The question is which of 11 crystals that contain sulfur reaches a volume per atom of 18.95 Å³, within 0.40 Å³. I compute the candidates one by one with PBEsol in VASP. Below, the candidates are listed with their known mean atomic mass.

\begin{tabular}{lr}
\hline
candidate & mean atomic mass (u) \\
\hline
Hg6SeS5 (P3m1) & 120.23 \\
MnCrTeS (P3m1) & 66.65 \\
Zn2Cd2SeS3 (R3m) & 66.34 \\
Ti2NiSe2S2 (Cm) & 53.78 \\
La2NbCoS6 (P4/mmm) & 62.20 \\
Li2Ga2SO3 (Pc) & 29.17 \\
VSn3Se2S6 (C2) & 63.11 \\
Mg3PbSe2S2 (Cmmm) & 62.77 \\
Nb2B2S7O (Cm) & 37.32 \\
La4P3S (Pm-3m) & 85.08 \\
ScAlGa2S6 (R3) & 40.37 \\
\hline
\end{tabular}

Earlier results for crystals that contain sulfur show that those with a higher mean atomic mass mostly have a larger volume per atom. I used this to choose among the candidates.

For VSn3Se2S6, the first candidate, I get 23.02 Å³. Since the value is above the target, I choose Nb2B2S7O, whose mean atomic mass is lower at 37.32 u. Its result is 16.19 Å³. From a straight line through the last two points, the target should lie at a mean atomic mass of about 47.74 u. Among the remaining crystals, Ti2NiSe2S2 at 53.78 u is closest. It gives 16.43 Å³. The last result falls short, so I turn to Mg3PbSe2S2, whose mean atomic mass of 62.77 u is higher. This gives 21.15 Å³. Drawing a straight line through the last two results, I expect the target at a mean atomic mass of about 58.58 u. La2NbCoS6, with 62.20 u, is nearest and gives 19.38 Å³. The search ends here with no match. Judging by what I have computed and by the rule I followed, the mean atomic mass should lie between 53.78 u and 62.20 u. Among the candidates I have not yet tried, none lies there. Of all the crystals I did compute, La2NbCoS6 came closest, with 19.38 Å³.